This search covers 13 crystals that contain magnesium. It looks for an effective electron mass of 0.264 mₑ, within 0.010 mₑ. Each run is an r2SCAN calculation in GPAW for a single candidate.

The following table gives the band gap of the candidates. These values come from earlier calculations.

| candidate | structure | band gap (eV) |
|---|---|---|
| MgGeAsP | I2_12_12_1 | 1.6 |
| Mg2Zn3CdO6 | Cm | 1.7 |
| MgSiAs2 | I-42d | 1.5 |
| CsKMgS2 | P-4m2 | 2.5 |
| Mg3CdTeS3 | P3m1 | 1.5 |
| SrMgTe2 | P4/mmm | 0.6 |
| MgZn3Se2S2 | Cmm2 | 2.4 |
| Mg2ZnCd2Hg3Te8 | Cm | 0.9 |
| MgZn3Cd4Te5Se3 | Pm | 1.2 |
| Mg2Zn3Cd3O8 | Pm | 1.0 |
| MgZnCdO3 | P1 | 1.5 |
| MgCN2 | R-3m | 4.3 |
| Mg3CdSe2S2 | Cm | 2.8 |

For crystals that contain magnesium, earlier results link the band gap to the effective electron mass. A larger band gap mostly means a larger effective electron mass. Candidates are chosen accordingly.

1. First, Mg2Zn3Cd3O8 is tried. Its effective electron mass is 0.196 mₑ.
2. The last result is too low. A crystal with a larger band gap is next. This is MgZn3Cd4Te5Se3, with a band gap of 1.2 eV. It gives 0.118 mₑ.
3. Against expectation, MgZn3Cd4Te5Se3 moved the result away from the target. The band gap does not explain everything. Since the value is too low, Mg2Zn3CdO6 follows. Its band gap of 1.7 eV is larger. The calculation gives 0.257 mₑ.

The tolerance is met. This crystal is the result of the search.